The biaxial strain in the (0001) plane is sought at which the mean nearest-neighbour distance of MnS (R-3m) reaches 2.508 Å, within 0.002 Å. This is answered by calculations with PBEsol in VASP. The runs are limited to -1.6, -0.8, 0, +0.8 and +1.6 %.

The search is started at 0 %. The result is 2.517 Å. -1.6 % is chosen next. The reason is that the current value is too high and stretching a crystal usually moves its atoms apart. The run at -1.6 % gives 2.502 Å. A straight line through the last two results points to about -0.96 %. The closest available setting, -0.8 %, gives 2.509 Å. With this, the tolerance is met after three runs. No further runs are made.

All runs described above are listed below in the order in which they were made.

```
strain (%)  mean nearest-neighbour distance (Å)
0                                         2.517
-1.6                                      2.502
-0.8                                      2.509
```